At which share of Ge replaced by C does the density of GeSn (zinc blende) reach 6.6 g/cm³, within 0.1 g/cm³? Calculations with PBE in GPAW 26.7.0 answer this. Each candidate setting must come from this list: 0, 25, 50, 75 and 100 %.

The first run, at 75 %, gives 6.3 g/cm³. Too low. To find the direction, we add a run at 50 % and obtain 5.9 g/cm³. Drawing a straight line through the two latest points puts the target near 94 %. At 100 %, the nearest setting we can use, the value is 6.6 g/cm³. This result lies close enough to the target of 6.6 g/cm³, and the search ends after three runs.